**Tuning the band gap of MgZnO2 (Pmmn) by biaxial strain in the (010) plane**

At what biaxial strain in the (010) plane is the band gap of MgZnO2 (Pmmn) equal to 2.137 eV, within 0.020 eV? PBEsol calculations in FLEUR give the answer. The search is limited to -2, -1, 0, +1 and +2 %, as runs at other settings are not possible.

The first run, at 0 %, gives 2.354 eV. Too high. One point gives no direction, so the next run is at +1 %, with 2.243 eV. A straight line through the two latest runs points to about +2.0 %. The run at +2 %, closest to it, gives 2.141 eV. That result is close enough to 2.137 eV. The search stops after three runs.

For reference, the runs above are listed here in the order they were done.

| strain (%) | band gap (eV) |
|---|---|
| 0 | 2.354 |
| 1 | 2.243 |
| 2 | 2.141 |